Goal: among 10 point defects in crystals that contain silicon, find one whose maximum gap near the Fermi level is 1.1 eV within 0.1 eV. Method: r2SCAN calculations in VASP, one candidate after another.

Before choosing, we collect what is already known. Earlier calculations provide the distance to the site's neighbours for each candidate:

| candidate | crystal structure | defect | mean distance to neighbours (Å) |
|---|---|---|---|
| Si6Ge | R3m | Sb-doped, cell of 42 atoms | 2.5675 |
| Si | diamond | Ge-doped, cell of 54 atoms | 2.3892 |
| Zr3SiO8 | Cmmm | Nb-doped, cell of 24 atoms | 2.0785 |
| Be2SiGeP4 | I-4 | Sb-doped, cell of 32 atoms | 2.4363 |
| Si4SnC5 | I-4m2 | N-doped, cell of 50 atoms | 1.9345 |
| Si3Ge4Sn | Cm | Bi-doped, cell of 32 atoms | 2.7128 |
| Si3GeO8 | C2 | Sn-doped, cell of 24 atoms | 1.9242 |
| Si3Sn3N8 | Pm | B-doped, cell of 28 atoms | 1.6350 |
| ZrSiC2 | P3m1 | Hf-doped, cell of 32 atoms | 2.1292 |
| SiC | Cm | Sb-doped, cell of 32 atoms | 2.1803 |

Earlier results for point defects in crystals that contain silicon show that those with a larger distance to the site's neighbours mostly have a smaller maximum gap near the Fermi level. This rule guides the choice of the next candidate.

We start with Sb-doped Be2SiGeP4, which gives 0.8 eV. To raise the result, we choose a smaller distance to the site's neighbours. The candidate Ge-doped Si (2.3892 Å) gives 0.8 eV. Too low. Following the rule of thumb, we pick Sb-doped SiC, with a smaller distance to the site's neighbours of 2.1803 Å. The result is 1.1 eV. This result is within the tolerance, so this is the crystal being sought.